For Li8HfO6 (R-3), the question was at which biaxial strain in the (0001) plane its volume per atom would equal 9.10 Å³, to within 0.03 Å³. Runs with PBEsol in ABINIT 10.8.3 were made to answer it. The calculations were restricted to the settings -1.5, 0, +1.5 and +3 %, and no other values were accessible.

The search began at 0 %, which gave 8.71 Å³.

At this stage the result was too low. It is known that stretching a crystal usually gives it more volume, so the search moved to +3 %. There the value was 9.08 Å³. This was within the tolerance, and the search ended there.